The aim is to find the biaxial strain in the (001) plane at which ZrHfO4 (Pmmn) has a minimum direct gap of 3.900 eV, to within 0.020 eV. Calculations use PBE in CP2K. Runs are possible only at 0, +0.8, +1.6 and +2.4 %.

The first run, at 0 %, gives 4.274 eV. The first run used a setting at one end of the range. Its result was too high. Only settings on one side remain, so the next run uses +0.8 %. It gives 4.216 eV. That moved toward the target but fell short. At +1.6 %, further on, the result is 4.076 eV. A linear estimate from the last two runs puts the target near +2.61 %. We run at +2.4 %, the closest setting, and get 3.909 eV. This lies within the tolerance. The search stops here, after four runs.